# A search through crystals that contain oxygen for a given minimum direct gap

There are 11 crystals that contain oxygen to choose from. We look for one with a minimum direct gap of 4.74 eV, within 0.20 eV. The minimum direct gap is calculated with LDA in ABINIT, one candidate at a time. Before these calculations, all structures were relaxed with r2SCAN+D3(BJ).

The table below lists the candidates with their known mean atomic mass.

| candidate | structure | mean atomic mass (u) |
|---|---|---|
| Si2H2O3 | R-3 | 15.17 |
| PtO2 | CdI2 type | 75.69 |
| BaO | P4/nmm | 76.66 |
| BaP2H4O4 | Ccce | 24.30 |
| PdO2 | CdI2 type | 46.14 |
| NiO2 | CdI2 type | 30.23 |
| RuO4 | C2/c | 33.01 |
| SnO | Pmn2_1 | 67.35 |
| Mg2H2O3 | P-3m1 | 14.09 |
| CO2 | Cmce | 14.67 |
| PbO | P4/nmm | 111.60 |

Earlier data on crystals that contain oxygen help here. In these, the minimum direct gap is mostly smaller where the mean atomic mass is higher. This tells us which candidate to try.

We start with CO2. The result is 6.93 eV.

This is too high. So we pick a crystal with a higher mean atomic mass: PdO2, with 46.14 u. It gives 1.34 eV.

By a straight line through the last two results, we need a mean atomic mass of about 27.00 u. BaP2H4O4 has 24.30 u, the nearest value left. Its result is 4.84 eV.

The value agrees with 4.74 eV within the tolerance. So this crystal is the one we wanted.